The search looks among 10 crystals of space group Cmmm for one with a density of 6.389 g/cm³, within 0.400 g/cm³. Candidates are calculated one by one with RPBE in VASP.

Below, each candidate is listed with its known mean atomic mass.

| candidate | mean atomic mass (u) |
|---|---|
| GeSnO4 | 42.56 |
| AgW | 145.86 |
| AgRe | 147.04 |
| HfWO4 | 71.05 |
| TiWO4 | 49.28 |
| VWO4 | 49.80 |
| TiSi | 37.98 |
| TiVSi2 | 38.74 |
| NbBiN2Cl2 | 66.80 |
| WMoO4 | 57.30 |

Earlier results for crystals of space group Cmmm show that those with a higher mean atomic mass mostly have a higher density. This trend guided the choice of candidates.

WMoO4 comes first and gives a density of 8.330 g/cm³.

Too high, so the search moves to a lower mean atomic mass. TiSi, with 37.98 u, gives 4.232 g/cm³.

A linear estimate from the last two results gives a mean atomic mass of about 48.15 u. Of the remaining candidates, TiWO4 (49.28 u) is closest. It yields 7.237 g/cm³.

A straight line through the last two points suggests a mean atomic mass of about 46.09 u, so GeSnO4, with 42.56 u, is next. It gives 6.189 g/cm³.

This crystal satisfies the target, and no further candidates are needed.